Our task concerns PtSnTe4 (P2/m). We look for the strain along [010] under uniaxial stress at which its uniaxial stress is −1.5 GPa, within 0.2 GPa. The calculations use PBE+D3(BJ) and run in VASP 6.6.1. Keep in mind that only a few settings are available. They are -2, -1, +1 and +2 %.

The first run is at −1 %. It gives −0.8 GPa. The current value is too high. Here the physics helps, since more stretching needs more tensile stress. The next setting is therefore −2 %. It gives −1.5 GPa. This is within the tolerance. So the search stops here.